Goal: find the thickness of a film with (110) faces at which the electron affinity of CdS (zinc blende) reaches 4.36 eV, within 0.04 eV. We run HSE06@PBE calculations in GPAW 26.7.0. The structures come from an earlier relaxation with PBE, a different method from the one used here. The setup allows runs at 4.2, 8.4, 12.6 and 16.8 Å and at no other settings.

We start at 16.8 Å and get 4.48 eV. Since the first run already uses an extreme setting and its value is too high, the search can only move one way. 8.4 Å is next and gives 4.19 eV. The target lies between the results at 8.4 Å and 16.8 Å, so we run next at 12.6 Å, between them. It gives 4.37 eV. The result falls within the tolerance, and the search ends.